### Dependence of the mean nearest-neighbour distance of AlIn4P5 (R3m) on strain along [0001] under uniaxial stress

The question addressed here is at which strain along [0001] under uniaxial stress the mean nearest-neighbour distance of AlIn4P5 (R3m) comes to 2.477 Å within 0.001 Å. Calculations with PET-OMat-S+D3(BJ) in UPET provide the answer. Calculations are available only at the settings -2, -1, 0, +1 and +2 %.

The opening run is made at 0 % and gives 2.486 Å. The value obtained so far is too high. Since stretching a crystal usually moves its atoms apart, the next run uses -1 %, which gives 2.482 Å. By a linear estimate through the last two points, the target lies at about -2.3 %. The next run therefore uses -2 % and gives 2.478 Å. The target of 2.477 Å is thereby met within the tolerance, and the search ends after three runs.